PBE calculations in CP2K 2026.2 are used to find, among 8 crystals that contain tungsten, one with a maximum atomic spin moment of 1.7 μB. A result within 0.1 μB counts as a match. Candidates are calculated one by one.

Earlier calculations provide these values of the mean nearest-neighbour distance:

| candidate | mean nearest-neighbour distance (Å) |
|---|---|
| Al5NiW2 (P4/mmm) | 2.6620 |
| VWGe4 (F222) | 2.5991 |
| AlFe2W (I4/mmm) | 2.5469 |
| AlFe2W (Heusler) | 2.5306 |
| CrW2S6O3 (Cmmm) | 2.0211 |
| BaSrNiWO6 (F-43m) | 2.1313 |
| RuWO5 (I4mm) | 1.8520 |
| Sr2NiWO6 (Fm-3m) | 2.1122 |

Within crystals that contain tungsten, the maximum atomic spin moment is mostly smaller where the mean nearest-neighbour distance is larger. Earlier results show this trend. It guides which candidate comes next.

The first run is for AlFe2W (Heusler). Its maximum atomic spin moment is 0.6 μB. The value falls short. Moving to a smaller mean nearest-neighbour distance, the next candidate is BaSrNiWO6 (2.1313 Å). It gives 1.7 μB. This crystal is the one sought. The search ends.